A target maximum zone-centre phonon frequency without LO shift among crystals with the hcp structure

Target: a maximum zone-centre phonon frequency without LO shift of 113.32 cm⁻¹, give or take 9.00 cm⁻¹. Candidates: 14 crystals with the hcp structure. Method: CHGNet 0.3.0 in the chgnet package, one crystal per run.

From earlier calculations, the volume per atom of each candidate is already known:

| candidate | volume per atom (Å³) |
|---|---|
| Tc | 14.56 |
| Cu | 11.81 |
| La | 37.73 |
| Be | 8.09 |
| Re | 15.07 |
| Lu | 29.85 |
| Sr | 54.84 |
| Co | 10.90 |
| Ru | 13.96 |
| Zr | 23.45 |
| Y | 32.91 |
| Pd | 15.40 |
| Hf | 22.38 |
| Ni | 10.74 |

For crystals with the hcp structure, earlier results point one way: a larger volume per atom mostly comes with a lower maximum zone-centre phonon frequency without LO shift. The choice of candidate follows this.

La first. Its maximum zone-centre phonon frequency without LO shift is 52.80 cm⁻¹.

Below target. Next is Lu, with a smaller volume per atom of 29.85 Å³. Result: 86.39 cm⁻¹.

A linear estimate puts the required volume per atom at about 23.53 Å³. Among the remaining crystals Zr, at 23.45 Å³, is nearest. Its result is 117.34 cm⁻¹.

That settles it. This crystal is the one looked for.